Finding the biaxial strain in the (0001) plane that gives Ga2In5As6P (R3m) a target density

Using PBEsol in VASP 6.6.1, I searched for the biaxial strain in the (0001) plane that gives Ga2In5As6P (R3m) a density of 5.28 g/cm³, within 0.01 g/cm³. I can give results for -1.5, -0.75, 0, +0.75 and +1.5 % only, since these are the settings at which runs are possible.

At -0.75 %, the first result is 5.45 g/cm³.

The value so far is too high. Since stretching a crystal usually lowers its density, I moved to +0.75 %, which gave 5.34 g/cm³.

From a straight line through the last two points, the target should lie at about +1.57 %. The closest setting I can use is +1.5 %, and it gives 5.28 g/cm³.

That is close enough to the target of 5.28 g/cm³, and the search ends here.